Among 15 crystals that contain zinc, the search is for a crystal with a band gap of 2.81 eV, allowing 0.20 eV. Each candidate's band gap is computed in turn with HSE06 in the unnamed code. Relaxation of the crystal structures preceded these calculations and was carried out with r2SCAN.

The candidates are listed below together with their mean atomic mass, which is known beforehand.

```
candidate           mean atomic mass (u)
Zn2AlAgSO3 (Cm)                    43.21
TiZn (CsCl type)                   56.62
HfZnGa2N4 (I-42m)                  54.92
HfZn3AlGa2 (C2/c)                  77.29
ZnGaCuSe3 (Cm)                     72.59
Mg3ZnS4 (P-43m)                    33.32
CsLiZnF4 (P4/mmm)                  40.17
ZnCd2C3N6 (C2/m)                   34.19
Zr2TiZn3N6 (P31m)                  42.54
BaZn2As2 (I4/mmm)                  83.59
ZnCd3S4 (P-43m)                    66.36
ZnCdTe2 (Pmc2_1)                  108.25
ZnCN2 (R-3m)                       26.35
Zn3TeSeS (Imm2)                    72.46
ZnSn2Pb3Te6 (C2/m)                140.83
```

For crystals that contain zinc, earlier work suggests a general tendency: where the mean atomic mass is higher, the band gap is mostly smaller. The search makes use of this.

Beginning with HfZn3AlGa2, the band gap is found to be 0.00 eV. The result falls short of the target, and the search turns to a lower mean atomic mass. The choice is ZnCN2, at 26.35 u, which yields 3.40 eV. Linear estimation gives a mean atomic mass of about 35.19 u for the target. Among the candidates left, ZnCd2C3N6 lies nearest at 34.19 u, and its result is 3.53 eV. With ZnCd2C3N6, the value moved in the wrong direction, a reminder that the mean atomic mass is only a rough guide. The search proceeds. Since the value is too high, the next candidate should have a higher mean atomic mass. Zn2AlAgSO3, with 43.21 u, gives 1.84 eV. A linear estimate from the last two results gives a mean atomic mass of about 38.03 u. CsLiZnF4 is nearest among those left. Its mean atomic mass is 40.17 u, and it gives 6.21 eV. Too high, then. Moving to a higher mean atomic mass leads to Zr2TiZn3N6 (42.54 u), for which the calculation returns 2.87 eV. This crystal is therefore the one sought, and the search ends here.